Which share of Bi replaced by Sb gives MgBi2O6 (P4_2/mnm) a volume per atom of 12.33 Å³? A deviation of up to 0.08 Å³ is accepted. The volume per atom is calculated with r2SCAN in the unnamed code. The choice of setting is limited to 0, 25, 50, 75 and 100 %.

We start at 50 % and get 11.96 Å³. The value is too low, and one point gives no direction. A second run at 100 % gives 11.21 Å³. A linear estimate from the last two points gives about 25 %. We run the closest available setting, 25 %, and get 12.33 Å³. The target is 12.33 Å³, and this result lies within the tolerance. We stop here.